Setting pressure to reach a given mean nearest-neighbour distance in ScAlO3 (R-3c)

At which pressure does ScAlO3 (R-3c) have a mean nearest-neighbour distance of 1.8727 Å, within 0.0020 Å? To be answered by r2SCAN calculations in the unnamed plane-wave code. Runs are available only at 0, 5, 10, 15 and 20 GPa.

Run 1, at 0 GPa: 1.9111 Å. The result is too high, and pressure usually brings the atoms closer together. That points to 5 GPa, which was run next and gives 1.8974 Å. Estimate by straight line: 14.0 GPa. Next run at 15 GPa: 1.8736 Å. The result is close enough to 1.8727 Å. Search ends.